Which of these 10 crystals that contain lanthanum comes to a band gap of 1.490 eV, within 0.200 eV? Each is calculated in turn with rVV10 using Quantum ESPRESSO 7.5. A relaxation with PBEsol preceded these calculations and fixed the structures. Below, the mean atomic mass is listed for each candidate. These values are already known.

```
candidate           mean atomic mass (u)
KLaTe2 (R-3m)                        108
CsLaTe2 (R-3m)                       132
LaYO3 (P-3m1)                         55
LaAlO3 (Imma)                         43
Cs2NaLaCl6 (Fm-3m)                    64
LaBiO3 (R3c)                          79
KLaS2 (R-3m)                          61
LaRhSi3 (I4mm)                        65
LaCuS2 (P2_1/c)                       67
LaIrSi3 (I4mm)                        83
```

Among crystals that contain lanthanum, a higher mean atomic mass has mostly gone with a smaller band gap in earlier results, and the search uses this.

We begin with KLaS2. Its band gap comes out as 2.541 eV. The result is above the target. We turn to LaBiO3, whose mean atomic mass is higher at 79 u, and obtain 3.176 eV. The result for LaBiO3 moved away from the target, against the rule of thumb. So the mean atomic mass is not all that counts, and the search continues. To lower the result, we choose KLaTe2, whose mean atomic mass of 108 u is higher. The calculation gives 1.466 eV. The search stops here, since this crystal meets the requirement. It took three runs.